### Search over biaxial strain in the (001) plane for a target Young's modulus in Ge (diamond)

For Ge (diamond), the goal is a Young's modulus of 108.26 GPa within 0.60 GPa, and the biaxial strain in the (001) plane that gives it is sought through PBEsol calculations in Quantum ESPRESSO. Runs are possible at -2, -1, 0, +1 and +2 % only, so the answer has to be one of these settings.

With the setting at 0 %, the first result is 115.95 GPa. This is too high, and one run does not show which way to go, so a second run is made at -2 %. It gives 120.89 GPa. A straight line through the last two runs reaches the target at about +3.1 %. The nearest available setting is +2 %, which gives 108.65 GPa. This is within the tolerance, and the search ends after three runs.